The aim was to identify the pressure at which Y2ScInN4 (R3m) has a mean nearest-neighbour distance of 2.3184 Å, within 0.0030 Å. To this end, PBEsol calculations were carried out with VASP 6.6.1. Runs can be performed only at the settings 0, 4, 8 and 16 GPa, and no intermediate values are accessible.

A value of 2.3034 Å resulted from the initial run at 8 GPa. The value obtained so far was too low. Since pressure usually brings the atoms closer together, the search moved to 4 GPa, which gave 2.3182 Å. This is within the tolerance, and the search was therefore ended.